### A screen of films that contain bismuth by ionisation energy

Calculations with PBE, run in GPAW, are made one candidate at a time to find which of 12 films that contain bismuth reaches an ionisation energy of 4.27 eV, within 0.06 eV. The table lists the band gap of each candidate, taken from earlier calculations.

```
candidate           crystal structure                    film  band gap (eV)
SrCa2BiP(110)                       –  9 Å, Bi at the surface           0.20
GaInBiAs(11-20)                   R3m                   8.9 Å           0.51
InBi(110)                 zinc blende                   4.8 Å           0.75
LiBiI4(110)                      Imma                   9.4 Å           1.85
ZrCoBi(110)              half-Heusler                   8.8 Å           0.24
CdBiS2Br(100)                    C2/m                  13.2 Å           0.80
BiSI(010)                        Pnma                   6.2 Å           1.59
AlGa3Bi2As2(010)                   Cm                  10.8 Å           0.44
Mg2Sn2BiAs3(11-20)                  –  9 Å, Bi at the surface           0.37
CuBiTeSe(010)                  Pmc2_1                   4.4 Å           0.81
Al4Bi2SbP(11-20)                 P3m1                   8.7 Å           0.98
Ga2BiSb(110)                    I-42d                   4.5 Å           0.79
```

The choice here is guided by earlier results for films that contain bismuth: a larger band gap mostly comes with a higher ionisation energy.

Calculating LiBiI4(110) first gives an ionisation energy of 6.24 eV. Too high. A smaller band gap should help, so Mg2Sn2BiAs3(11-20) (0.37 eV) comes next and yields 4.58 eV. The result lies above the target. The next candidate therefore has a smaller band gap: SrCa2BiP(110), at 0.20 eV, which gives 3.57 eV. A linear estimate from the last two results places the target near a band gap of 0.32 eV. The closest remaining candidate is ZrCoBi(110) (0.24 eV), which yields 4.01 eV. The search ends here without a match. From the results so far and the rule that guided the search, the wanted crystal should have a band gap between 0.24 eV and 0.37 eV, but none of the untried candidates falls in that range. The closest result came from ZrCoBi(110), at 4.01 eV.